The question here is which of 10 crystals of space group P1 that contain oxygen has a minimum direct gap of 3.1 eV, to within 0.1 eV. We calculate the minimum direct gap for one candidate at a time with PBE in GPAW. Earlier calculations provide the formation energy for every candidate, shown here.

```json
[
  {"candidate": "CdSiGeSnO7", "formation energy (eV/atom)": -1.81},
  {"candidate": "Zr3HfO8", "formation energy (eV/atom)": -3.46},
  {"candidate": "ZrHfSi2N4O2", "formation energy (eV/atom)": -1.69},
  {"candidate": "TiSi2GeN4O2", "formation energy (eV/atom)": -1.31},
  {"candidate": "HfSiGe2N4O2", "formation energy (eV/atom)": -1.09},
  {"candidate": "YInSiGeO7", "formation energy (eV/atom)": -2.38},
  {"candidate": "Zn2CdSnO4", "formation energy (eV/atom)": -1.15},
  {"candidate": "HfSi2GeN4O2", "formation energy (eV/atom)": -1.32},
  {"candidate": "Si2GePbN4O2", "formation energy (eV/atom)": -0.71},
  {"candidate": "HfSi2PbN4O2", "formation energy (eV/atom)": -1.00}
]
```

In earlier work on crystals of space group P1 that contain oxygen, the minimum direct gap has generally been smaller where the formation energy is higher, so we pick candidates with that in mind.

A first calculation, for TiSi2GeN4O2, yields a minimum direct gap of 2.7 eV.

Since the value is too low, a crystal with a lower formation energy comes next. That is ZrHfSi2N4O2, at −1.69 eV/atom, and it yields 2.9 eV.

The last two results, taken on a straight line, reach the target at a formation energy of approximately −2.07 eV/atom. The candidate closest to this value is CdSiGeSnO7 (−1.81 eV/atom), for which the result is 2.3 eV.

For CdSiGeSnO7, the result moves away from the target, which the rule of thumb did not lead us to expect. Other factors besides the formation energy must play a part, so the search goes on. Since the value is too low, a crystal with a lower formation energy comes next. That is YInSiGeO7, at −2.38 eV/atom, and it yields 3.1 eV.

The target is reached with YInSiGeO7, at 3.1 eV. The search took four runs.